Finding the share of Ti replaced by Mg that gives TiSi (Pnma) the wanted lattice parameter b

Goal: find the share of Ti replaced by Mg at which the lattice parameter b of TiSi (Pnma) is 3.5923 Å, give or take 0.0009 Å. The calculations are done with LDA in VASP 6.6.1. Only a fixed set of settings is available for runs, namely 0, 6.25, 12.5 and 25 %.

The first run, at 25 %, gives 3.5678 Å. With the first run at one end of the range and its value too low, the remaining choices all lie on one side. Running 12.5 % gives 3.5905 Å. The step helped but did not get us there, so we push on to 6.25 %, which gives 3.5927 Å. That lands within the tolerance, so we are done after three runs.